## Which of the crystals that contain magnesium meets the bulk modulus requirement

Among 10 crystals that contain magnesium, the task is to find one with a bulk modulus of 48 GPa, within 5 GPa. The bulk modulus is calculated with MACE-MPA-0+D3(BJ) in MACE 0.3.16, one candidate at a time. For each candidate, the formation energy has been calculated before. These values are collected in the table below.

```
candidate            formation energy (eV/atom)
MgIn4CdO8 (F-43m)                       -1.8719
MgAl4CdO8 (F-43m)                       -2.9088
MgZn3Cd2O6 (Cm)                         -1.6325
Mg2SO4 (P2/c)                           -1.7722
Mg3Zn4CdO8 (Pm)                         -1.9855
MgSiP2O8 (Amm2)                         -2.5037
MgZn2CdTe4 (Pm)                         -0.4683
MgZn4S5 (R3m)                           -0.9882
MgAl2Ga2CdO8 (Imm2)                     -2.5000
Mg5Zn3Se8 (R3m)                         -0.9982
```

For crystals that contain magnesium, earlier results indicate that the bulk modulus is mostly lower where the formation energy is higher. The choice of candidates follows this trend. A first calculation for MgAl4CdO8 gives a bulk modulus of 187 GPa. The result is above the target. We therefore move to a crystal with a higher formation energy, namely Mg5Zn3Se8 (-0.9982 eV/atom), which gives 74 GPa. A linear estimate from the last two results places the target near a formation energy of -0.5586 eV/atom. The closest remaining candidate is MgZn2CdTe4 (-0.4683 eV/atom), which gives 45 GPa. This is the crystal the search was looking for.